## Searching crystals of space group Pnma for a target volume per atom

The task is to find, among 8 crystals of space group Pnma, a crystal whose volume per atom is 23.3 Å³ within 0.2 Å³. Each candidate is calculated in turn with PBE+D3(BJ), using GPAW. Each candidate comes with its mean atomic mass, which is already known:

| candidate | mean atomic mass (u) |
|---|---|
| SbSI | 93.6 |
| Bi2Se3 | 131.0 |
| Bi2S3 | 102.8 |
| Bi2Te3 | 160.2 |
| P2Te3 | 88.9 |
| As2Se3 | 77.4 |
| YCuS2 | 54.1 |
| SbSBr | 77.9 |

The choice of candidate rests on a trend from earlier results for crystals of space group Pnma. Those with a higher mean atomic mass mostly show a larger volume per atom.

First comes SbSBr, whose volume per atom is 26.0 Å³. Too high, so we move to a lower mean atomic mass. For YCuS2, with 54.1 u, the result is 19.6 Å³. Linear estimate for the mean atomic mass: about 67.9 u. The nearest remaining candidate, As2Se3 at 77.4 u, gives 23.4 Å³. This crystal is the one sought, and the search ends.